Out of 11 crystals of space group Pmmn, we look for one with a volume per atom of 10.43 Å³, within 0.20 Å³, and compute the volume per atom one candidate at a time with PBE in VASP. We start with what we have, the mean atomic mass of every candidate:

```
candidate	mean atomic mass (u)
ScTiN2	30.21
CaCdF4	38.08
V3Mn2Ga6	61.91
Nb2O5	37.97
Tm2HfV2Sb6	122.62
SrCo8P5	51.00
V2Mn3Ga6	62.28
ZrNiB	53.58
Nb3CN2	53.12
FePd3	93.78
TaNbC2	74.47
```

For crystals of space group Pmmn, earlier results tell us something useful: when the mean atomic mass is higher, the volume per atom is mostly larger too. So we let the mean atomic mass steer the search. Our first calculation, for TaNbC2, gives a volume per atom of 11.25 Å³. The result is above the target, so we go for a lower mean atomic mass. With V2Mn3Ga6, at 62.28 u, we get 14.74 Å³. For V2Mn3Ga6, the value drifts away from the target, which tells us mean atomic mass is not the only thing that counts. We carry on with the search. Since we're above the target, we try ScTiN2, with its lower mean atomic mass of 30.21 u. It gives 10.46 Å³. This crystal meets 10.43 Å³, and we need to look no further.